## A target maximum zone-centre phonon frequency without LO shift among crystals of space group P-6m2

This section describes a search over 8 crystals of space group P-6m2. The target is a maximum zone-centre phonon frequency without LO shift of 295.88 cm⁻¹, with a tolerance of 10.00 cm⁻¹, and each maximum zone-centre phonon frequency without LO shift is computed with PBE in CP2K, one candidate at a time. For each candidate, the mean nearest-neighbour distance from earlier calculations is listed here.

| candidate | mean nearest-neighbour distance (Å) |
|---|---|
| Y2Te2Se | 2.95 |
| ZrGeN2 | 2.32 |
| Fe2SeS | 2.35 |
| ZrMoN2 | 2.21 |
| CuAgSn2 | 2.71 |
| SiGe | 2.40 |
| Y2Te2O | 2.74 |
| Y2Te2S | 2.91 |

In crystals of space group P-6m2, as earlier results show, the maximum zone-centre phonon frequency without LO shift mostly decreases as the mean nearest-neighbour distance becomes larger. This served as our guide in the search.

We start with SiGe, which gives 456.87 cm⁻¹. Too high, so we move to a larger mean nearest-neighbour distance. The candidate Y2Te2O has 2.74 Å and gives 295.97 cm⁻¹. Since this crystal meets the target, we stop here.